## Search of crystals of space group Cmcm for a crystal of given linear thermal expansion coefficient at 300 K

Using PET-OMAD-S in UPET, I calculate the linear thermal expansion coefficient at 300 K of one candidate at a time, looking among 13 crystals of space group Cmcm for a value of 8.80 ×10⁻⁶/K within 0.40 ×10⁻⁶/K.

Known formation energies from earlier calculations, one per candidate:

```json
[
  {"candidate": "YGe", "formation energy (eV/atom)": -0.9754},
  {"candidate": "ZrSi2", "formation energy (eV/atom)": -0.7634},
  {"candidate": "SrPd", "formation energy (eV/atom)": -0.5403},
  {"candidate": "ScSi", "formation energy (eV/atom)": -0.9140},
  {"candidate": "HfPt", "formation energy (eV/atom)": -1.1238},
  {"candidate": "BaPd", "formation energy (eV/atom)": -0.4763},
  {"candidate": "K2AgP", "formation energy (eV/atom)": -0.3394},
  {"candidate": "CaSi", "formation energy (eV/atom)": -0.5919},
  {"candidate": "SrSi", "formation energy (eV/atom)": -0.5184},
  {"candidate": "YGa", "formation energy (eV/atom)": -0.6971},
  {"candidate": "AlMoB", "formation energy (eV/atom)": -0.4826},
  {"candidate": "ZrSi", "formation energy (eV/atom)": -1.0289},
  {"candidate": "BaSn", "formation energy (eV/atom)": -0.7272}
]
```

I rely on a trend from earlier results for crystals of space group Cmcm: those whose formation energy is higher mostly have a linear thermal expansion coefficient at 300 K that is larger.

1. My first run is for BaSn. The linear thermal expansion coefficient at 300 K is 16.19 ×10⁻⁶/K.
2. Above the target, so the next candidate should have a lower formation energy. ZrSi, at -1.0289 eV/atom, gives 8.43 ×10⁻⁶/K.

This crystal fits the requirement. Search complete.